Here the search runs over crystals, not settings: 9 films with (110) faces that contain tellurium, each calculated in turn with PET-OMat-S in UPET 0.3.1, until one has a surface energy of 0.18 J/m² within 0.04 J/m².

Each candidate's mean nearest-neighbour distance is known from earlier calculations and is shown below.

```
candidate        crystal structure    film  mean nearest-neighbour distance (Å)
HfGeTe4(110)                Cmc2_1   3.8 Å                                 2.70
Cs2Te3(110)                 Cmc2_1  13.7 Å                                 3.22
ScCoTe(110)           half-Heusler   8.6 Å                                 2.51
MgPb2Te2Se(110)               I4mm   9.4 Å                                 2.92
NbTe4(110)                  P4/mcc   9.4 Å                                 2.83
MnCrTe2(110)                P4/mmm   8.6 Å                                 2.83
Na2Te(110)            antifluorite  10.2 Å                                 3.10
PbTe(110)                rock salt   9.3 Å                                 3.09
TiRuTe(110)           half-Heusler   8.6 Å                                 2.52
```

Earlier results for films with (110) faces that contain tellurium show that those with a larger mean nearest-neighbour distance mostly have a lower surface energy. We use this to guide the choice.

The calculation for MnCrTe2(110), the first candidate, gives 0.29 J/m². Since the value is too high, the next candidate has a larger mean nearest-neighbour distance: MgPb2Te2Se(110) with 2.92 Å, giving 0.17 J/m². This is the crystal we were looking for.